Search for the strain along [001] under uniaxial stress that gives PdPtTe4 (P2_1/c) the wanted uniaxial stress

Using UPET with PET-OMAD-S, a series of runs for PdPtTe4 (P2_1/c) was made to locate the strain along [001] under uniaxial stress that gives a uniaxial stress of -1.65 GPa to within 0.10 GPa. Runs are restricted to -2.4, -1.2, +1.2 and +2.4 %.

The first run, at +2.4 %, gives 1.21 GPa. Because more stretching needs more tensile stress, a result that is too high points to -1.2 % as the next setting. That run gives -0.75 GPa.

The linear estimate based on the last two runs is about -2.9 %. Running at the nearest available setting, -2.4 %, yields -1.60 GPa. With this value inside the tolerance, the search is complete.